## Tuning SiO2 (P6_222) to a chosen minimum direct gap by varying the biaxial strain in the (0001) plane

We want to find the biaxial strain in the (0001) plane that brings the minimum direct gap of SiO2 (P6_222) to 5.680 eV, give or take 0.005 eV, using PBE in Quantum ESPRESSO. Runs can be done at -2, -1, 0, +1 and +2 %, but not at any setting in between or beyond.

The first run, at 0 %, gives 5.750 eV. We are above the target, and with only one run we cannot say which way to go. Trying +2 % gives 5.774 eV.

The step made things worse, so the next run is at -2 %, in the opposite direction, and gives 5.677 eV. That falls close enough to 5.680 eV, and the search is done.